Searching crystals of two elements for a desired electron–phonon coupling constant

Our target is an electron–phonon coupling constant of 0.56, within 0.02, among 12 crystals of two elements. Candidates are calculated one at a time with r2SCAN in the unnamed code.

The following table collects the Fermi velocity for each candidate, as obtained in earlier calculations.

```
candidate   structure  mean Fermi velocity (×10⁵ m/s)
YAl3       Cu3Au type                            8.56
ZrS         NiAs type                            3.87
Pt3Ru          P4/mmm                            3.77
W2Mo            P-3m1                            8.36
NbN                Cm                            2.82
SrSi2       CdI2 type                            6.44
IrRu2       CdI2 type                            6.20
HfAl3      Cu3Au type                            8.50
YGe              Cmcm                            5.00
TiS         NiAs type                            2.71
HfB              Cmcm                            5.14
LuPt3      Cu3Au type                            4.17
```

Earlier work on crystals of two elements shows that their Fermi velocity and electron–phonon coupling constant mostly move in opposite directions: a higher Fermi velocity tends to mean a smaller electron–phonon coupling constant. This informs our choice.

The first candidate is SrSi2, with an electron–phonon coupling constant of 0.21. This is too low, so we turn to a crystal with a lower Fermi velocity: NbN, whose Fermi velocity is 2.82 ×10⁵ m/s. It gives 0.55. This is close enough to 0.56 to satisfy the tolerance, and we take this crystal as the result.